## Tuning the mean nearest-neighbour distance of Cd6Te2SeS3 (P3m1) by changing the biaxial strain in the (11-20) plane

Here we want to know what biaxial strain in the (11-20) plane brings the mean nearest-neighbour distance of Cd6Te2SeS3 (P3m1) to 2.5694 Å, within a tolerance of 0.0010 Å. Each step is a calculation with LDA using Quantum ESPRESSO. In this tutorial, the only settings we can run are 0, +1, +2 and +3 %.

To begin, a run at 0 % yields 2.5611 Å. So far the value is too low. Since stretching a crystal usually moves its atoms apart, the next setting should lie on the side this points to, so we try +1 %. It gives 2.5688 Å. That is within the tolerance of the target, so the search is finished.